**Biaxial strain in the (10-10) plane required for a target density in AlAgO2 (R-3m)**

This section finds, by HSE06 calculations in the unnamed code, the biaxial strain in the (10-10) plane at which the density of AlAgO2 (R-3m) comes within 0.010 g/cm³ of 6.123 g/cm³. Calculations are available only at 0, +0.8, +1.6 and +2.4 %.

At 0 %, the calculation yields 6.279 g/cm³. The result is too high. The next setting, +0.8 %, was taken on the side indicated by the fact that stretching a crystal usually lowers its density. It gave 6.204 g/cm³. A straight line through the last two results puts the target near +1.66 %. At +1.6 %, the nearest setting available, the value is 6.129 g/cm³. At +1.6 %, with 6.129 g/cm³, the target of 6.123 g/cm³ is met after three runs.